Worked exercise: finding the pressure that gives LaB6 (Pm-3m) a chosen maximum zone-centre phonon frequency without LO shift

Our target is a maximum zone-centre phonon frequency without LO shift of 1319.33 cm⁻¹ for LaB6 (Pm-3m), with a tolerance of 5.00 cm⁻¹. The quantity to vary is the pressure. Calculations are done with PBEsol in GPAW 26.7.0. Runs are possible only at the settings 0, 2.5, 5, 7.5 and 10 GPa.

The first run is at 5 GPa. It gives 1340.64 cm⁻¹. The result is above the target. To learn which way the value moves, we run at 10 GPa. This gives 1385.05 cm⁻¹. A linear estimate from the last two runs gives about 2.6 GPa. The nearest setting we can use is 2.5 GPa. There the value is 1317.08 cm⁻¹. This lies within the tolerance, so we are done.